Screening crystals of space group Cm for a target volume per atom

One candidate at a time, the volume per atom is calculated with PBE in VASP until one of 13 crystals of space group Cm gives 13.8 Å³ within 0.5 Å³. The table gives the known mean atomic mass of each candidate.

| candidate | mean atomic mass (u) |
|---|---|
| ZrH5 | 16.0 |
| Cu3AgPd4Pt2Ir2 | 124.9 |
| Ho2O | 115.3 |
| ZnSe | 72.2 |
| B3As5 | 50.9 |
| Al4W5Mo7 | 106.2 |
| Ga2SnSe | 84.3 |
| Zn5Se2S3 | 58.1 |
| BaTiO3 | 46.6 |
| W4HS8 | 76.4 |
| Be4S | 13.6 |
| Zn4SeO3 | 48.6 |
| ZnBe2Se3 | 53.4 |

Among crystals of space group Cm, those with a higher mean atomic mass have mostly had a larger volume per atom in earlier results. The choice follows this trend.

The first candidate, Cu3AgPd4Pt2Ir2, gives 14.6 Å³. A lower mean atomic mass should lower the result. Candidate Ho2O (115.3 u) gives 19.2 Å³. Ho2O does not follow the rule of thumb: its result is further from the target. Other factors besides the mean atomic mass play a part. Since the value is above the target, W4HS8 follows, with its lower mean atomic mass of 76.4 u. It gives 20.2 Å³. The result for W4HS8 moved away from the target, against the rule of thumb. The mean atomic mass is not all that counts. Since the value is above the target, BaTiO3 follows, with its lower mean atomic mass of 46.6 u. It gives 13.5 Å³. This crystal is the one sought. Search complete.